I have 14 crystals of three elements to choose from and want one with a maximum zone-centre phonon frequency without LO shift of 629.11 cm⁻¹, within 20.00 cm⁻¹. The maximum zone-centre phonon frequency without LO shift is calculated with PET-MAD-S 1.6+D3(BJ) in UPET, candidate by candidate.

I start from the mean nearest-neighbour distance of each candidate, known from earlier calculations:

\begin{tabular}{lr}
\hline
candidate & mean nearest-neighbour distance (Å) \\
\hline
PtSnS4 (C2/m) & 2.4246 \\
ScAlN2 (P4/mmm) & 2.1385 \\
Ru4Ge3C (R3) & 2.1727 \\
CaPbF4 (R-3m) & 2.3938 \\
AlGa4As5 (I-4) & 2.4423 \\
MgZnSe2 (P3m1) & 2.4740 \\
Sn3Se4S2 (R3) & 2.6380 \\
B4PN3 (R-3m) & 1.5090 \\
GeSeS (C2/m) & 2.4447 \\
GePbC2 (P-4m2) & 2.0786 \\
RbLuO2 (R-3m) & 2.4103 \\
MoTeSe (Pmn2\_1) & 2.5984 \\
Rb5PF2 (P4/mmm) & 2.8335 \\
ZnGeN2 (R3m) & 1.8637 \\
\hline
\end{tabular}

Within crystals of three elements, the earlier data show that a larger mean nearest-neighbour distance usually means a lower maximum zone-centre phonon frequency without LO shift. This guides which crystal I look at next. First I calculate Sn3Se4S2, which gives 310.91 cm⁻¹. The result lies below the target. Next I take Ru4Ge3C, with a smaller mean nearest-neighbour distance of 2.1727 Å, and obtain 633.25 cm⁻¹. With this crystal I have found the one with 629.11 cm⁻¹, after two runs in all.